The minimum direct gap of crystals that contain zinc and the search for a wanted value

The task is to find one of 9 crystals that contain zinc whose minimum direct gap is 0.7 eV, within 0.1 eV. The minimum direct gap is obtained from calculations with LDA in GPAW 26.7.0, made for a single candidate at a time. The crystal structures used here had been relaxed beforehand with PBE. What is known in advance is the mean atomic mass of each candidate, set out below.

```
candidate           mean atomic mass (u)
Zn2Al2GaInO8 (Pm)                   35.5
ZnS (zinc blende)                   48.7
ZnSnTeSe (R3m)                      97.7
ZnSnF6 (Pm)                         37.3
ZnTe (zinc blende)                  96.5
MgZnCd2O4 (P3m1)                    47.3
ZnGeO2 (Cmc2_1)                     42.5
ZnSnO3 (R-3)                        46.4
ZnSnO2 (P3m1)                       54.0
```

Earlier results for crystals that contain zinc show that those with a higher mean atomic mass mostly have a smaller minimum direct gap. This guides the choice among the candidates. The search starts with ZnSnF6, and the result is 1.3 eV. The value is above the target, and the next candidate is therefore ZnSnO2, whose mean atomic mass of 54.0 u is higher. Its result is 0.7 eV. That agrees with 0.7 eV within the tolerance, so this crystal is the one we were looking for.